Selecting a crystal with a set formation energy from crystals that contain iodine

Among 8 crystals that contain iodine, the workflow seeks one with a formation energy within 0.05 eV/atom of -1.07 eV/atom, calculating the formation energy with BLYP+D3 in SIESTA for one candidate at a time.

From earlier calculations, the candidates have the following values of mean nearest-neighbour distance:

\begin{tabular}{lrr}
\hline
candidate & structure & mean nearest-neighbour distance (Å) \\
\hline
Ca2I3Br & P3m1 & 3.09 \\
Cs2Au2I3Cl3 & Fmm2 & 2.86 \\
Sr2I3Br & P3m1 & 3.25 \\
K2Au2I3Cl3 & Fmm2 & 2.80 \\
Cs3SnPb2I9 & P-3m1 & 3.41 \\
Rb2Mg2I3Br3 & P-6m2 & 3.05 \\
Rb2Au2I3Cl3 & Fmm2 & 2.83 \\
Cs3Sn2PbI9 & P-3m1 & 3.39 \\
\hline
\end{tabular}

Within crystals that contain iodine, candidates with a larger mean nearest-neighbour distance have mostly shown a lower formation energy in earlier results, which directs the selection.

The first candidate is Cs2Au2I3Cl3, with a formation energy of -1.25 eV/atom.

The result lies below the target, so the search moves to a smaller mean nearest-neighbour distance. K2Au2I3Cl3, at 2.80 Å, gives -1.06 eV/atom.

With this crystal the target -1.07 eV/atom is met, and the search ends after two runs.